**Crystals that contain gallium screened for a target formation energy**

The task is to find, among 12 crystals that contain gallium, a crystal with a formation energy of -0.73 eV/atom, within 0.03 eV/atom. Candidates are calculated one after another with PET-OMat-S+D3(BJ) in UPET 0.3.1. For each candidate, the volume per atom has already been calculated. These values are collected in the following table.

\begin{tabular}{lrr}
\hline
candidate & structure & volume per atom (Å³) \\
\hline
Ga2SeS & P6\_3mc & 23.0 \\
GaIn3SeS3 & Pm & 25.7 \\
ScAl2GaP4 & Pm & 21.4 \\
GaIn2Sb3 & I-4m2 & 32.9 \\
Al4Ga2Sb4AsP & P3m1 & 26.3 \\
AlGa3Ag4Te4Se4 & C2 & 27.3 \\
AlGa2In3Sb6 & P3m1 & 32.0 \\
GaAlSb2 & R3m & 29.0 \\
AlGa4InAs6 & R3 & 23.8 \\
GaIn2SbAs2 & Cm & 28.6 \\
Al2GaB3P3N3 & P31m & 11.5 \\
ScGaN2 & R-3m & 10.4 \\
\hline
\end{tabular}

In earlier results for crystals that contain gallium, the volume per atom and the formation energy mostly rise together: a larger volume per atom goes with a higher formation energy. This is used to select the next candidate. We begin with GaIn3SeS3, which gives -0.58 eV/atom. This is too high, so a crystal with a smaller volume per atom is chosen next: Ga2SeS, with a volume per atom of 23.0 Å³. It gives -0.63 eV/atom. The result exceeds the target. The next candidate therefore has a smaller volume per atom: ScAl2GaP4 (21.4 Å³), which gives -0.58 eV/atom. The calculation for ScAl2GaP4 does not follow the rule of thumb, since it moved away from the target. The volume per atom alone is therefore not decisive, and the search continues. Since the value lies above the target, Al2GaB3P3N3 follows, with its smaller volume per atom of 11.5 Å³. It yields -0.72 eV/atom. Since this is within the tolerance, this crystal is the one that was looked for.